**Selecting from films that contain tin by ionisation energy**

The aim is to find, among 12 films that contain tin, a crystal whose ionisation energy is 4.76 eV to within 0.06 eV. The ionisation energy was computed with r2SCAN in GPAW 26.7.0, one candidate at a time. The crystal structures used here had been relaxed beforehand with PBE.

The following table lists the band gap of each candidate, taken from earlier calculations.

```
candidate        crystal structure                     film  band gap (eV)
SiGeSn(010)                     Cm          4.2 Å, H-capped            2.1
GeSn(001)                     Pmma          6.3 Å, H-capped            0.8
Si2Sn(11-20)                 P-3m1          4.1 Å, H-capped            2.2
Si3GeSn2(010)                   Cm          4.1 Å, H-capped            2.0
SiGeSn2(110)                  C2/m          6.1 Å, H-capped            1.9
TiSnSe4(110)                  Imma                    5.3 Å            0.7
Cu2SnS3(010)                    Cc                    5.8 Å            0.2
HfSnO4(010)                 P2_1/m                    7.0 Å            3.4
SnSe(001)                rock salt                   12.0 Å            0.7
Si3Sn(11-20)                   R3m          8.1 Å, H-capped            1.4
SiGe3Sn2(010)                   Cm          8.5 Å, H-capped            1.2
Ge2SnTe3(11-20)                  –  13 Å, Sn at the surface            0.3
```

Among films that contain tin, a larger band gap mostly goes with a higher ionisation energy, according to earlier results. This guides which candidate to try next.

Starting with Si2Sn(11-20), we obtain an ionisation energy of 5.25 eV. The value lies above the target. A crystal with a smaller band gap is therefore next: SiGeSn2(110), whose band gap is 1.9 eV. It gives 5.30 eV. For SiGeSn2(110), the value moved away from the target instead of toward it. Clearly the band gap is not the only factor, but the search goes on. Since the result is too high, we moved to a smaller band gap and calculated Si3Sn(11-20) (1.4 eV), obtaining 4.83 eV. A straight line through the last two results puts the target at a band gap of about 1.3 eV. Of the candidates left, SiGe3Sn2(010) comes nearest (1.2 eV), and it gives 4.77 eV. With this result, the crystal is identified after four runs.